To find the pressure that brings the mean nearest-neighbour distance of Y4MgScOs2 (R-3m) to 3.039 Å (within 0.003 Å), a series of PBE calculations was run in VASP 6.6.1. Runs are available only at 0, 1.5, 3 and 4.5 GPa.

At 4.5 GPa, the starting point, the result is 3.001 Å. At this stage the value is too low. Given that pressure usually brings the atoms closer together, 1.5 GPa is the setting to try. It returns 3.032 Å. The trend is right but the step was too small, so 0 GPa was tried next, giving 3.049 Å. Between 0 GPa and 1.5 GPa, which are adjacent settings, the results straddle the target of 3.039 Å. Neither falls within tolerance, so the search stops with no setting found. 1.5 GPa comes closest with 3.032 Å, and a straight line between the two results gives roughly 0.9 GPa.